Finding the right band gap among crystals that contain lanthanum

The goal was to find, among 10 crystals that contain lanthanum, a crystal with a band gap of 1.19 eV, give or take 0.20 eV. Candidates were calculated one by one with LDA in Quantum ESPRESSO. The atomic positions and cells came from an earlier relaxation with PBE. For each candidate, the mean atomic mass was known beforehand:

```
candidate                  mean atomic mass (u)
LaAlO3 (R-3c)                             42.78
La2AlFeO6 (P4/mmm)                        45.66
LaYAl2O6 (R32)                            37.78
LaAlO3 (Imma)                             42.78
LaMnO3 (cubic perovskite)                 48.37
La2TiFeO6 (P4/mmm)                        47.75
La2ScAlO6 (P4/mmm)                        44.58
LaVO3 (Pnma)                              47.57
La2AlPt4Si2Ge (P4mm)                     121.39
LaAgSO (P4/nmm)                           73.71
```

The choice of candidates drew on a pattern seen earlier in crystals that contain lanthanum: where the mean atomic mass was higher, the band gap was mostly smaller. The calculation for LaAlO3 (Imma), the first candidate, gave 3.73 eV. The value was too high, pointing to a higher mean atomic mass. The next candidate, LaAgSO with 73.71 u, gave 1.17 eV. This was the crystal in question, since its value lay within the tolerance of the target.